### The shear strain between [110] and [001] at which Ga2Pt (antifluorite) reaches the wanted Fermi velocity

To find the shear strain between [110] and [001] at which Ga2Pt (antifluorite) has a Fermi velocity of 9.857 ×10⁵ m/s (within 0.010 ×10⁵ m/s), I did a series of PBE runs with GPAW 26.7.0. The calculations can only be run at 0, +1.12, +2.25 and +3.38 %.

A first calculation at +2.25 % came out at 9.778 ×10⁵ m/s.

That is below the target. To see which way the value moves, a second run was needed, and at +3.38 % it gave 9.709 ×10⁵ m/s.

A straight line through the last two runs reaches the target at about +1.0 %. The nearest available setting is +1.12 %, which gave 9.851 ×10⁵ m/s.

That falls within the tolerance, so no further runs were needed.

The table below gathers all of those runs, in the order they were made.

\begin{tabular}{lr}
\hline
strain (\%) & mean Fermi velocity (×10⁵ m/s) \\
\hline
2.25 & 9.778 \\
3.38 & 9.709 \\
1.12 & 9.851 \\
\hline
\end{tabular}